## Adjusting the biaxial strain in its plane to set the band gap of WMoS4 (single layer)

The task here is to find the biaxial strain in its plane at which the band gap of WMoS4 (single layer) comes to 1.75 eV, within 0.02 eV. We answer it by calculation with PBE in VASP 6.6.1. Only a discrete set of settings can be examined here, namely -1, -0.5, 0, +0.5 and +1 %.

Starting at 0 %, we find 1.71 eV. The value is too low. Since one run alone does not show which way to go, we make a second at −1 %, which gives 1.80 eV. A straight line through the last two runs reaches the target at about −0.44 %. The nearest setting available is −0.5 %, which gives 1.76 eV. This is close enough to the target, and no further run is needed.

All runs discussed so far are collected in the following table, in the order in which they were carried out.

| strain (%) | band gap (eV) |
|---|---|
| 0 | 1.71 |
| −1 | 1.80 |
| −0.5 | 1.76 |